### Setting the distance to the site's neighbours of PdPtTe2 (R3m) by share of Te replaced by As

The aim here is to find the share of Te replaced by As at which PdPtTe2 (R3m) has a distance to the site's neighbours of 2.4746 Å, give or take 0.0004 Å. Each run uses rev-vdW-DF2 in CP2K. For this, the options are 0, 7.14, 12.5 and 25 %, with nothing outside that list.

The search opens with a run at 25 %. The result is 2.4703 Å. Run one used an extreme setting, and its value was too low. That leaves settings on one side only, and 12.5 % comes next, giving 2.4740 Å. Right direction, but still short of the target. The next run is further along, at 7.14 %, and gives 2.4749 Å. This result is within tolerance, and the search is done. An interpolation between the runs puts the exact value of 2.4746 Å at about 8.93 %.